Question: at which strain along [010] under uniaxial stress does the volume per atom of Hf3NbS8 (P2/m) reach 20.400 Å³, within 0.030 Å³? We answer it with calculations using PBE+D3(BJ) in VASP. The available settings are -1.5, 0, +1.5 and +3 %. There are no runs at any other setting.

Starting point: 0 %, which gives 20.610 Å³. Current value: too high. The physics says that stretching a crystal usually gives it more volume, so the next setting is -1.5 %, and it yields 20.395 Å³. So -1.5 % is the answer, with 20.395 Å³. We needed two runs. Between the runs, interpolation puts exactly 20.400 Å³ at roughly -1.47 %.